Among 12 crystals of space group P3m1, I look for one with a shear modulus of 14.24 GPa, within 3.00 GPa, calculating one candidate at a time with PBE in the unnamed plane-wave code. From earlier calculations, the candidates have the following values of mean nearest-neighbour distance.

```
candidate   mean nearest-neighbour distance (Å)
Si5Sn                                    2.4011
MgZnO2                                   1.9953
ScGaN2                                   2.0052
AlGaIn2As4                               2.5503
Si3PbC4                                  1.9242
Zn3Te2Se                                 2.5769
YAlInN3                                  2.2559
Zn3HgSe2S2                               2.4420
Mg3TeS2                                  2.5180
Zn2CdHgS4                                2.4147
Zn3CdSe2S2                               2.4414
CdHgTeSe                                 2.7502
```

Among crystals of space group P3m1, a larger mean nearest-neighbour distance mostly goes with a lower shear modulus, according to earlier results. That guides which candidate I try. Si5Sn goes first, at 48.17 GPa. That is too high, so I take a crystal with a larger mean nearest-neighbour distance next: CdHgTeSe, whose mean nearest-neighbour distance is 2.7502 Å. It gives 13.02 GPa. This lies within the tolerance, so the search ends with this crystal after two runs.